**The maximum zone-centre phonon frequency without LO shift across crystals of two elements: looking for a given value**

Which of 10 crystals of two elements has a maximum zone-centre phonon frequency without LO shift of 216.44 cm⁻¹, within 20.00 cm⁻¹? To find out, I calculated the maximum zone-centre phonon frequency without LO shift for one candidate at a time. I used r2SCAN in the unnamed plane-wave code. The table below lists the volume per atom of each candidate. These values come from earlier calculations.

| candidate | volume per atom (Å³) |
|---|---|
| Ti2Pd (I4/mmm) | 15.93 |
| NbIr3 (Cu3Au type) | 14.82 |
| ZrSe (NiAs type) | 19.99 |
| CoPt7 (Fm-3m) | 14.95 |
| GeO2 (rutile) | 9.31 |
| SnB3 (R-3m) | 12.05 |
| GaNi3 (Cu3Au type) | 11.08 |
| TiGa3 (Cu3Au type) | 15.41 |
| In2Pt (antifluorite) | 21.89 |
| Si7C (R3m) | 17.69 |

The choice of candidate follows earlier results. For crystals of two elements, the maximum zone-centre phonon frequency without LO shift mostly falls as the volume per atom rises. The first crystal to be calculated is SnB3. It gives 759.65 cm⁻¹. This result is too high. So the next candidate should have a larger volume per atom. I chose ZrSe, with a volume per atom of 19.99 Å³. It gives 218.66 cm⁻¹. The result lies within the tolerance. This crystal is the answer, found after two runs.